Goal: among 11 crystals that contain ruthenium, find one with a density of 10.284 g/cm³, within 0.200 g/cm³. Density is calculated one candidate at a time with PBEsol in VASP 6.6.1. Mean atomic mass, already available, per candidate:

| candidate | mean atomic mass (u) |
|---|---|
| Ti2TaRuSi4 (Pmmm) | 61.26 |
| SrCaRu2O6 (I-42m) | 42.58 |
| NiCu3Ru (I4mm) | 70.08 |
| AlRu3 (Pm-3n) | 82.55 |
| CrRu3N4 (P-6m2) | 51.40 |
| LaFe2RuO6 (R3) | 44.77 |
| Ni2Ir3RuSi3 (P3m1) | 97.71 |
| Cu2AgRu (P3m1) | 84.01 |
| Co2CuRu (C2/m) | 70.62 |
| TiRuW2O8 (P2/m) | 53.72 |
| TiAlIrRu (F-43m) | 92.03 |

Among crystals that contain ruthenium, earlier results link a higher mean atomic mass to a higher density in most cases. The search uses this to pick the next candidate.

Starting point LaFe2RuO6, result 6.645 g/cm³. The result is below target, so AlRu3, with a higher mean atomic mass of 82.55 u, is next. It gives 9.979 g/cm³. Straight-line estimate for mean atomic mass: 86.01 u. Of the remaining crystals, Cu2AgRu (84.01 u) comes closest. Result 10.449 g/cm³. This crystal meets the target within tolerance. The search stops here.